At which biaxial strain in the (100) plane does the band gap of LuYSi2O7 (C2/m) come to 4.790 eV, within 0.006 eV? Runs with PBEsol in VASP 6.6.1 were made to find out. No runs were possible between or beyond the listed settings, which were -1.5, -1, -0.5 and 0 %.

The first run, at -1.5 %, gave 4.830 eV. With the first run already at the end of the available settings and its result too high, only one side was left to search. The run at -1 % followed and gave 4.789 eV. That met the target of 4.790 eV within the tolerance, so the search stopped. The runs, interpolated, placed an exact 4.790 eV near -1.012 %.